**Tuning the minimum direct gap of CuSbS2 (Pnma): a search over strain along [001] under uniaxial stress**

At which strain along [001] under uniaxial stress does the minimum direct gap of CuSbS2 (Pnma) come to 1.96 eV, within 0.01 eV? Calculations with GLLB-SC, run in GPAW, are used to find out. Before these calculations, the structures had been relaxed using PBEsol. Calculations are available only at -0.5, 0, +0.5 and +1 %.

At 0 %, the first calculation gives 2.00 eV. This lies above the target. To establish the direction, a second run is carried out at +0.5 %, which gives 2.03 eV.

A linear estimate from the last two runs puts the target at roughly −0.67 %. The closest setting available is −0.5 %, and it gives 1.96 eV. As this is within the tolerance around the target, the search ends.